The aim of this series is to determine at which biaxial strain in the (0001) plane the strain normal to the plane of ZrHf2TiSe8 (P-3m1) reaches 0.9 %, within 0.1 %. Calculations with optB88-vdW in CP2K are used to answer this. The runs are restricted to -2.4, -1.2, +1.2 and +2.4 %, and no other settings are available.

The initial run was made at -2.4 % and produced 1.3 %. The value obtained so far is too high. Since a crystal that is stretched in a plane usually gets thinner across it, the next run was made at -1.2 %, which gives 0.7 %. No setting was found. The settings -2.4 % and -1.2 % are neighbours, and their results enclose the target of 0.9 %, but each lies outside the tolerance. The result of -1.2 %, 0.7 %, is the closer one. By linear interpolation, the target corresponds to approximately -1.6 %.